The question is at which biaxial strain in the (10-10) plane the mean nearest-neighbour distance of B13C2 (R-3m) reaches 1.6555 Å, within 0.0020 Å. Calculations with PBE in GPAW 26.7.0 answer it. The set of accessible settings is limited to -1.5, -0.75, 0, +0.75 and +1.5 %.

The search starts at 0 %. The result is 1.6383 Å.

Status: the value is too low. Known relation: stretching a crystal usually moves its atoms apart. Next setting: +1.5 %. Result: 1.6550 Å.

The tolerance is met. The search concludes with two runs in total.